This search looked for an effective hole mass of 0.616 mₑ, within 0.040 mₑ, among 9 crystals of three elements. The effective hole mass was computed candidate by candidate with LAK in VASP. The geometries came from an earlier relaxation with r2SCAN.

Values of minimum direct gap for all candidates were available from earlier calculations and are tabulated below.

```
candidate  structure  minimum direct gap (eV)
Zr2Pb3O7      I4/mmm                    2.649
Al2AsP            Cm                    2.520
Pb6Te5Se       P-3m1                    1.168
SiGe4Sn        I-4m2                    0.556
Cd8Te7Se        Pmm2                    1.216
Cd4HgTe5         I-4                    0.942
ZrAl2O5         Cmcm                    5.546
Au3AsSe3         R3c                    1.747
MgCd7Se8        P3m1                    1.562
```

Earlier data on crystals of three elements linked a larger minimum direct gap with a larger effective hole mass in most cases. This relation, limited to crystals of three elements, directed the search. Candidate 1, Pb6Te5Se, gave an effective hole mass of 0.145 mₑ. The result lay below the target. The next candidate, Zr2Pb3O7, had a larger minimum direct gap (2.649 eV) and gave 0.593 mₑ. Target met by Zr2Pb3O7: 0.593 mₑ, after two runs.